# Locating a crystal with a chosen Young's modulus among crystals that contain gallium

Our target is a Young's modulus of 58 GPa, within 7 GPa, among 9 crystals that contain gallium. Candidates are calculated one at a time with MACE-MPA-0 in MACE 0.3.16.

Earlier calculations give the mean nearest-neighbour distance for every candidate, as summarised in the following table.

| candidate | mean nearest-neighbour distance (Å) |
|---|---|
| GaIn2Sb3 (C222_1) | 2.7496 |
| AlGa2AsP2 (I-4m2) | 2.4022 |
| Sc3GaIn2N6 (C2/m) | 2.2243 |
| Sc2Al4GaInO12 (P-1) | 1.8461 |
| AlGa4InN6 (P3m1) | 1.9628 |
| Al3Ga5As4P4 (R3m) | 2.4187 |
| Li3GaMo2As2O14 (P-1) | 1.8144 |
| GaIn2Sb3 (I-4m2) | 2.7824 |
| AlGa3Sb2As2 (R3m) | 2.5518 |

Earlier work on crystals that contain gallium shows that their mean nearest-neighbour distance and Young's modulus mostly move in opposite directions: a larger mean nearest-neighbour distance tends to mean a lower Young's modulus. This informs our choice. For Li3GaMo2As2O14, the first candidate, we obtain 93 GPa. The value lies above the target, so we move to AlGa4InN6, whose larger mean nearest-neighbour distance of 1.9628 Å should help. It gives 229 GPa. The rule of thumb fails for AlGa4InN6, whose result moved away from the target. The mean nearest-neighbour distance is clearly not all that counts, but we keep going. Since the value is too high, the next candidate should have a larger mean nearest-neighbour distance. We chose GaIn2Sb3 (C222_1), with 2.7496 Å, and found 53 GPa. The result falls within the tolerance, so this is the crystal the search was after.